## Setting the lattice parameter c of AuBi3 (P4/mmm) through the pressure

We want to know at which pressure the lattice parameter c of AuBi3 (P4/mmm) comes to 12.134 Å, give or take 0.010 Å. The calculations were done with PBEsol in GPAW. I should say that runs are possible at 0, 1, 2, 3 and 4 GPa and at nothing in between.

The first run, at 3 GPa, gave 11.975 Å.

The value so far is too low. Since pressure usually shortens the lattice parameters, the next setting belongs on the side that corrects this, so I tried 1 GPa, which gives 12.074 Å.

A straight line through the last two runs reaches the target at about −0.2 GPa. The nearest setting available is 0 GPa, which gave 12.128 Å.

This result is close enough to 12.134 Å, so no further runs are needed. The search took three runs in total.